The target is a mean nearest-neighbour distance of 2.874 Å for Ge2Sn2Te3Se (Cm), within 0.001 Å. We calculate with PBE in Quantum ESPRESSO 7.5 to locate the strain along [001] under uniaxial stress that gives it. Runs are available at -3, -2, -1 and 0 % and at no other setting.

The first run, at 0 %, gives 2.872 Å. Because the first run sits at an extreme setting and falls short of the target, every remaining candidate lies on one side of it. The next run uses -2 % and yields 2.883 Å. With the target between the values at -2 % and 0 %, we try -1 %, between the two, and get 2.878 Å. Settings -1 % and 0 % are neighbours, and their results enclose the target of 2.874 Å. Neither result lies within the tolerance, so the search stops without a match. The nearest result belongs to 0 % (2.872 Å), and a straight line between the two reaches 2.874 Å at roughly -0.3 %.